## Volume per atom as a handle on the pressure of Mo (fcc)

In this exercise, the volume per atom is varied until the pressure of Mo (fcc) lies within 1.0 GPa of 1.0 GPa. The pressure is calculated with BLYP in VASP. Runs can only be set up at the following settings: 15.337, 16.004, 16.67 and 17.337 Å³.

The first run, at 16.004 Å³, gives 10.8 GPa. So far the result is too high, and it is known that a smaller volume means a higher pressure. The search therefore continues with 17.337 Å³ and obtains −6.8 GPa. A straight line through the last two runs reaches the target at about 16.75 Å³. The nearest available setting is 16.67 Å³, which gives 0.8 GPa. The target of 1.0 GPa is now met within the tolerance, and the search is complete.